Our aim was to identify, among 11 crystals of space group P-6m2 that contain nitrogen, a crystal with a Debye temperature of 697.98 K to within 10.00 K. Each candidate's Debye temperature was calculated in turn with PBEsol in the unnamed code. The volume per atom of each candidate is known from earlier calculations and is listed in the table below.

\begin{tabular}{lr}
\hline
candidate & volume per atom (Å³) \\
\hline
VMo3N4 & 9.52 \\
Zr3HfN4 & 11.69 \\
W3MoN4 & 10.03 \\
Nb4AlSiN2 & 13.49 \\
Nb3MoN4 & 10.28 \\
TiV2CN2 & 8.95 \\
Sc5GaN6 & 12.80 \\
NbMo3N4 & 10.01 \\
Nb4WC2N3 & 10.69 \\
TaMo3N4 & 10.02 \\
TaNb4C2N3 & 10.90 \\
\hline
\end{tabular}

The selection was guided by the trend seen earlier for crystals of space group P-6m2 that contain nitrogen, in which a larger volume per atom mostly comes with a lower Debye temperature.

The search opened with VMo3N4, which gave 777.05 K.

The result was too high. We therefore chose a candidate with a larger volume per atom, Nb3MoN4 with 10.28 Å³, and obtained 698.27 K.

That matches the target of 697.98 K, and the search was complete.